So, for Cd2TeSe (P-4m2), we're looking for the biaxial strain in the (110) plane where the mean nearest-neighbour distance comes out at 2.683 Å, within 0.001 Å. Each run is a PBEsol calculation in VASP 6.6.1. Our options for the calculation are -3.6, -2.4, -1.2 and 0 %. Any answer has to be one of these.

First we try 0 %, which gives 2.695 Å. So far the result is too high. We know that stretching a crystal usually moves its atoms apart. That points us to -2.4 %, which comes out at 2.683 Å. So we are within the tolerance of the target and can stop here.